Finding the biaxial strain in the (001) plane that gives IrO2 (rutile) a chosen c-axis Drude plasma energy

The c-axis Drude plasma energy of IrO2 (rutile) is to be brought to 3.190 eV, within 0.020 eV, by a suitable choice of biaxial strain in the (001) plane. The calculations use PBEsol in VASP 6.6.1. Calculations can be run only at the settings -2.4, -1.2, 0, +1.2 and +2.4 %, so the answer has to be taken from among these values.

At -2.4 %, the first run yields 3.441 eV. The search began at the edge of the available settings, where the result came out too high. This leaves one direction open, and the run with -1.2 % gives 3.346 eV. Following a straight line through the last two runs, the target lies near +0.8 %. The next run uses +1.2 %, the nearest setting, and gives 3.119 eV. A linear estimate from the last two results places the target near +0.4 %, so the next run is at 0 %, the closest setting. It gives 3.229 eV. Since the results for 0 % and +1.2 % bracket 3.190 eV but neither is within the tolerance, no available setting meets the target. The closest result, 3.229 eV, comes from 0 %. A linear estimate between the two puts the target at approximately +0.4 %.

The table below lists every run described above, in the order in which it was made.

```
strain (%)  c-axis Drude plasma energy (eV)
-2.4                                  3.441
-1.2                                  3.346
1.2                                   3.119
0                                     3.229
```